### The Young's modulus across crystals that contain tungsten and the choice of a candidate

The aim of this numerical experiment is to find, among 14 crystals that contain tungsten, one whose Young's modulus is 16.30 GPa within 1.00 GPa. The Young's modulus is calculated with SevenNet-l3i5+D3(BJ) in SevenNet, one candidate at a time. The following table lists the volume per atom of each candidate, as known from earlier calculations.

```
candidate,structure,volume per atom (Å³)
WTeSe,P-6m2,22.1
WS2,P6_3/mmc,17.5
Rb3W2Cl9,P6_3/mmc,26.7
WMo3Te2SeS5,Pm,19.2
W2Mo2SeS7,P3m1,17.7
WMo3Te2Se4S2,Pm,20.4
WMoSe2S2,P-6m2,18.5
WMo3S8,Pm,17.3
WMo3Te2Se6,Pm,21.1
WMo3Te2S6,Pm,19.0
WMoTeSe3,C2/m,20.9
WSnS4,P-6m2,19.4
WS2,R3m,17.3
WMo2Se3S3,Cm,18.2
```

For crystals that contain tungsten, earlier results indicate that a larger volume per atom mostly comes with a lower Young's modulus, so the next candidate is picked accordingly.

The calculation for WMoTeSe3, the first candidate, yields 54.31 GPa. Since the result lies above the target, we turn to a crystal with a larger volume per atom, namely Rb3W2Cl9 at 26.7 Å³. It gives 16.78 GPa. The search thus ends with Rb3W2Cl9, whose value of 16.78 GPa meets the target within the tolerance. It took two runs.